Out of 11 crystals of three elements, which one has an effective electron mass of 0.499 mₑ within 0.030 mₑ? Candidates are calculated one at a time with GLLB-SC in GPAW 26.7.0 to answer this. The crystal structures were relaxed beforehand with r2SCAN. The candidates and their band gaps, as obtained in earlier calculations, are as follows:

```
candidate                  band gap (eV)
SnPbO3 (Amm2)                        2.9
BeCd2Se3 (P3m1)                      1.9
HgPb5S6 (P-6m2)                      0.6
In2Sn2O7 (Fd-3m)                     2.1
ZnBe2F6 (C222)                      10.9
KBrO3 (R3m)                          5.8
BaIF (P4/nmm)                        6.8
Hf2CN4 (P-3m1)                       4.2
Na3AlP2 (Ibam)                       3.4
CsPbF3 (cubic perovskite)            5.2
ZrPN3 (Amm2)                         2.1
```

For crystals of three elements, earlier results show that the effective electron mass is mostly larger where the band gap is larger, so the search follows that trend.

Starting with SnPbO3, the calculation gives 0.311 mₑ. Being too low, this calls for a candidate with a band gap that is larger. CsPbF3, at 5.2 eV, gives 0.504 mₑ. This is the crystal we were looking for, so the search stops here.